Which biaxial strain in the (001) plane gives CrSi (P2_13) a density of states near the Fermi level of 1.06 states/eV per atom? We accept any result within 0.01 states/eV per atom. To find out, we run PBE calculations in VASP. Keep in mind how the structures were prepared. They were relaxed earlier with PBEsol. Keep in mind that only a few settings are available. They are 0, +1, +2 and +3 %.

Our starting point is +2 %. There the calculation gives 1.12 states/eV per atom. The target is lower than this. With only one run, the direction is unknown. So we also calculate at +3 %, which yields 1.16 states/eV per atom. This step made things worse. We try the opposite side instead, at +1 %. There we obtain 1.09 states/eV per atom. Let us use a straight line through the last two results. It suggests about +0.1 %. The closest setting we can run is 0 %. The result there is 1.06 states/eV per atom. The result is close enough to the target of 1.06 states/eV per atom. We can stop the search now.